## Finding a crystal with a specified volume per atom among crystals that contain silicon

We ask which of 13 crystals that contain silicon has a volume per atom of 9.24 Å³, within 0.40 Å³. We compute the volume per atom for one candidate at a time with PBE in VASP.

The table below lists the known mean atomic mass of each candidate.

| candidate | mean atomic mass (u) |
|---|---|
| Si3N2 (R-3c) | 22 |
| Ta2Si2O (P6/mmm) | 87 |
| WSi4 (Ccce) | 59 |
| Si4N5 (P-6m2) | 20 |
| ZrSi3O8 (C2) | 25 |
| Mg2Si3N3 (P3m1) | 22 |
| ScRh3Si (Pm-3m) | 76 |
| Si3C4 (Im-3m) | 19 |
| Si3C4 (P-43m) | 19 |
| Zr3TiSi8 (Amm2) | 46 |
| Si2Ge (P4_2/mnm) | 43 |
| TiMoSi4 (F222) | 43 |
| Pd2IrSi2 (P4/mmm) | 92 |

The choice of candidates follows a trend in earlier results for crystals that contain silicon. There, a higher mean atomic mass mostly comes with a larger volume per atom.

Our first candidate, WSi4, yields 14.85 Å³. This exceeds the target. The next candidate has a lower mean atomic mass. We choose Si3C4 (Im-3m), with 19 u, which yields 9.50 Å³. The target, 9.24 Å³, is thus met by this crystal. In total the search took two runs.